Which of 15 crystals of space group P4/mmm has a Debye temperature of 501.60 K, within 9.00 K? The Debye temperature is calculated for one candidate at a time with PET-OMat-S in UPET.

Values of the mean nearest-neighbour distance are already available for all candidates from earlier calculations and are summarized in the following table.

\begin{tabular}{lr}
\hline
candidate & mean nearest-neighbour distance (Å) \\
\hline
TaRuC2 & 2.20 \\
Y2Ga8Cu & 2.79 \\
Al2NiRh & 2.54 \\
NiAgRu2 & 2.62 \\
TiVN2 & 2.10 \\
Ti3Cu2Mo & 2.67 \\
Fe2NiPt & 2.60 \\
Al4CoNiCu2 & 2.51 \\
ZrGeN2 & 2.30 \\
CsBe4P3 & 2.37 \\
NbCo2Ru & 2.64 \\
Co9Ni2Pt & 2.48 \\
FePd6Sb & 2.76 \\
Cr2Cu2C & 2.10 \\
MnPt & 2.72 \\
\hline
\end{tabular}

In crystals of space group P4/mmm, as earlier results show, those with a larger mean nearest-neighbour distance mostly have a lower Debye temperature. The search is directed accordingly. The first candidate is NbCo2Ru, with a Debye temperature of 478.56 K. Since the result is too low, the next candidate should have a smaller mean nearest-neighbour distance. We choose Fe2NiPt, with 2.60 Å, and obtain 389.63 K. The calculation for Fe2NiPt does not follow the rule of thumb, since the result moves away from the target. Other factors besides the mean nearest-neighbour distance matter, so we continue. With the result below the target, we continue with CsBe4P3, whose mean nearest-neighbour distance is smaller at 2.37 Å. It gives 442.66 K. This is too low, so a crystal with a smaller mean nearest-neighbour distance comes next: ZrGeN2, whose mean nearest-neighbour distance is 2.30 Å. It gives 505.28 K. With this result, the crystal sought has been found, after four runs in total.